We have 8 crystals of two elements and want one whose Fermi velocity is 13.18 ×10⁵ m/s, plus or minus 0.20 ×10⁵ m/s. One candidate at a time, we calculate it with RPBE in ABINIT 10.8.3. One thing to keep in mind: the structures were relaxed beforehand with a different method, PBEsol.

Here's the mean atomic mass of each candidate, known before we start.

```
candidate    structure  mean atomic mass (u)
SiSn             I-4m2                 73.40
SiPb             I-4m2                117.64
HfSe2         fluorite                112.14
TaSi             I-4m2                104.52
TaW               Cmmm                182.39
TaC        zinc blende                 96.48
InAg3       Cu3Au type                109.61
SiGe             I-4m2                 50.36
```

So for crystals of two elements, the earlier results suggest a rule: when the mean atomic mass is higher, the Fermi velocity is mostly lower. We use that to pick candidates. So we try TaC first, and the Fermi velocity is 7.13 ×10⁵ m/s. We're under the target, so the next candidate should have a lower mean atomic mass. SiGe has 50.36 u, and it comes out at 13.20 ×10⁵ m/s. This is close enough to the target of 13.18 ×10⁵ m/s, so the search can stop with this crystal.